The question is which strain along [010] under uniaxial stress gives Al2O3 (C2/m) a volume per atom of 8.962 Å³, to within 0.006 Å³. I answered it with rigid-ion Morse calculations in LAMMPS 22 Jul 2025. Runs are only available at -1.6, -0.8, 0, +0.8 and +1.6 %.

I started at +1.6 % and got 8.997 Å³. So far the result is too high. Because stretching a crystal usually gives it more volume, the setting moves to 0 %, which gives 8.933 Å³. The last two runs, joined by a straight line, put the target near +0.72 %. The closest available, +0.8 %, gives 8.966 Å³. Close enough to 8.962 Å³, so that ends the search after three runs.